Crystals of space group R3m that contain sulfur screened for a prescribed band gap

Among 13 crystals of space group R3m that contain sulfur, the one with a band gap of 1.605 eV, within 0.060 eV, is sought. The band gap is calculated with GLLB-SC in GPAW for one candidate at a time. These calculations were performed on structures that had already been relaxed at the PBE+D3(BJ) level. The candidates are listed below together with their mean atomic mass, which is known beforehand.

| candidate | mean atomic mass (u) |
|---|---|
| Sb2TeSeS | 96 |
| Bi2Te2S | 141 |
| Ga2SeS | 63 |
| InS | 73 |
| SbAsTe2S | 97 |
| In2SeS | 85 |
| WSeS | 98 |
| WS2 | 83 |
| YInSe2S | 79 |
| BiSbS3 | 85 |
| As2Te2S | 87 |
| Sb2Te2S | 106 |
| Bi2Sb2Se3S3 | 99 |

In earlier results for crystals of space group R3m that contain sulfur, the band gap is mostly smaller when the mean atomic mass is higher. The selection of candidates is based on this.

A first calculation is made for As2Te2S, yielding 0.459 eV.

A lower mean atomic mass is sought in the next candidate because the last result lies below the target. This leads to Ga2SeS, with 63 u, which gives 1.977 eV.

A linear estimate from the last two results places the target near a mean atomic mass of 69 u. The closest remaining candidate is InS, at 73 u, which yields 1.582 eV.

The target is thereby met within the tolerance, and this crystal is taken as the one looked for.